# Screening crystals that contain silicon by formation energy

Using PBE+D3(BJ) in SIESTA 5.4.2, we calculate the formation energy of 12 crystals that contain silicon one at a time until one comes to -0.5392 eV/atom, within 0.0500 eV/atom.

The mean atomic mass needs no new calculation. The values for all candidates are these:

| candidate | structure | mean atomic mass (u) |
|---|---|---|
| MgSiN2 | R3m | 20.10 |
| SiSeS | Ima2 | 46.37 |
| Si2Se3S | Cm | 54.19 |
| LiAlSi2N4 | I-4 | 18.27 |
| Cd2SiGeO6 | R3 | 42.15 |
| Si2GeSn3N8 | Pm | 42.64 |
| SiSnC2 | P3m1 | 42.70 |
| Mg6SiGeSn | Imm2 | 40.58 |
| SiSe2 | Ibam | 62.01 |
| Si3N4 | P6_3/m | 20.04 |
| ZnSiN2 | R-3m | 30.37 |
| MgSiN2 | Pna2_1 | 20.10 |

Previous results for crystals that contain silicon point to a simple trend, in which those with a higher mean atomic mass mostly also have a higher formation energy. The choice of candidates follows this trend.

For the first candidate, SiSe2, the calculation gives -0.3766 eV/atom. To bring the result down, we choose Si2Se3S, whose mean atomic mass is lower at 54.19 u. The calculation gives -0.4657 eV/atom. The straight line through the last two results meets the target at a mean atomic mass of about 47.74 u, so SiSeS, with 46.37 u, comes next. It gives -0.5576 eV/atom. So this is the crystal in question, and no further candidates need to be checked.